Selection of a crystal from crystals that contain magnesium by its mean nearest-neighbour distance

A crystal with a mean nearest-neighbour distance of 2.529 Å, to within 0.030 Å, is to be found among 11 crystals that contain magnesium. Each candidate is calculated in turn with r2SCAN in VASP.

Known values of the mean atomic mass for the candidates are given in the following table.

| candidate | structure | mean atomic mass (u) |
|---|---|---|
| MgGe2O5 | P-1 | 31 |
| MgZn2TeSe2 | P3m1 | 73 |
| Mg4AsBr3Cl2 | P-62m | 48 |
| MgCdTe2 | P4/mmm | 98 |
| MgSi2GeN4 | I-4 | 26 |
| MgCu2GeSe4 | I-4 | 67 |
| Mg3Cu3As4 | P-43m | 56 |
| CaMg3O4 | Pm-3m | 22 |
| Mg4Se3S | P3m1 | 46 |
| Na2MgC2O6 | R-3 | 17 |
| MgB2C2 | P-3m1 | 14 |

In the earlier results for crystals that contain magnesium, the mean nearest-neighbour distance was mostly larger for crystals whose mean atomic mass is higher. This trend guided the order in which candidates were examined.

1. The calculation for the first candidate, CaMg3O4, yields 2.200 Å.
2. With the result too low, Mg4Se3S is taken next, as its mean atomic mass of 46 u is higher. It gives 2.520 Å.

Mg4Se3S gives 2.520 Å and thus meets the target of 2.529 Å, after two runs in total.